### The Debye temperature we want: a search through crystals of space group P1

Which of 11 crystals of space group P1 has a Debye temperature of 728.74 K, to within 10.00 K? I answer it with PBE in the unnamed code, one candidate after another.

For each candidate, the mean atomic mass is already known. The table gives it.

| candidate | mean atomic mass (u) |
|---|---|
| ZrHf3O8 | 62.9 |
| Al5InSbAs3P2 | 54.9 |
| Ga4Te5S | 94.9 |
| AlGa5Sb2As4 | 76.6 |
| Zn4SiGe3N8 | 38.7 |
| In4AsPO10 | 45.3 |
| Zn4Si3GeN8 | 33.2 |
| SiGeSnO6 | 35.0 |
| Ga7Sb3As2P2 | 76.1 |
| Si3GeN4O2 | 24.5 |
| Si14Ge4SnC | 40.7 |

For crystals of space group P1, earlier results show the Debye temperature mostly falling as the mean atomic mass rises. I use this to pick the next candidate.

ZrHf3O8 goes first, at 492.36 K.

That is too low, so I take a crystal with a lower mean atomic mass next: Zn4Si3GeN8, whose mean atomic mass is 33.2 u. It gives 614.74 K.

The value is too low. Next is Si3GeN4O2, with a lower mean atomic mass of 24.5 u, and it gives 722.07 K.

So the answer is Si3GeN4O2, with 722.07 K.